The Fermi velocity of ZrNbN2 (P4/mmm) should reach 8.128 ×10⁵ m/s within 0.005 ×10⁵ m/s. The strain along [110] under uniaxial stress is varied to find the point. Method: PBE, program: GPAW. The choice is limited to -3, -2, -1 and 0 %. Runs at other settings are not possible.

At 0 %, the first calculation gives 8.171 ×10⁵ m/s. Run one was at an extreme setting. The value was above the target. Only one direction is left to search. -1 % was tried next. Result: 8.170 ×10⁵ m/s. Not far enough yet. Going on to -2 % gives 8.129 ×10⁵ m/s. The target was 8.128 ×10⁵ m/s. This result is within the tolerance. No further runs are needed.